# Search of crystals that contain zirconium for a set value of volume per atom

The aim is to find which of 11 crystals that contain zirconium has a volume per atom of 10.25 Å³, to within 0.20 Å³. The volume per atom is calculated with MACE-MPA-0 in MACE, one candidate at a time.

Each candidate is listed below together with its mean atomic mass, which is already known.

| candidate | structure | mean atomic mass (u) |
|---|---|---|
| Zr2FeB2 | P4/mbm | 52.0 |
| PbZrO3 | I4/m | 69.3 |
| ZrHfN | Pmn2_1 | 94.6 |
| ZrTi9Ge6 | Amm2 | 59.9 |
| ZrNbPb2O6 | Fm-3m | 69.5 |
| ZrTiMoN3 | P3m1 | 46.2 |
| ZrHf3O8 | Pm-3m | 62.9 |
| ZrTaN | P31m | 95.4 |
| SrZrNbPbO6 | I-4 | 57.5 |
| Zr5TiO6 | P-6 | 50.0 |
| ZrTi3N4 | Pmmm | 36.4 |

Previous work on crystals that contain zirconium shows that a higher mean atomic mass usually goes with a larger volume per atom. Within crystals that contain zirconium, this serves as a guide when choosing which candidate to calculate.

For Zr5TiO6, the first candidate, the volume per atom comes out at 12.62 Å³.

Too high, so the search moves to a lower mean atomic mass. ZrTi3N4, at 36.4 u, yields 10.33 Å³.

This crystal matches the target within the tolerance and is the one sought.